The density of SiCO4 (P2_1) as a function of biaxial strain in the (001) plane

At which biaxial strain in the (001) plane the density of SiCO4 (P2_1) reaches 2.832 g/cm³, within 0.010 g/cm³, is determined below by a series of PBEsol calculations in VASP 6.6.1. The available runs are restricted to the settings -2.4, -1.2, 0, +1.2 and +2.4 %.

The search starts at +1.2 %, where the result is 2.859 g/cm³.

As the current value is too high and stretching a crystal usually lowers its density, the search moves to +2.4 %. The result there is 2.806 g/cm³.

Neither +1.2 % nor +2.4 %, which are neighbours among the available settings, gives a result within the tolerance, although the target of 2.832 g/cm³ lies between them. The nearest is +2.4 % with 2.806 g/cm³. Interpolating linearly, the target would be reached at about +1.8 %.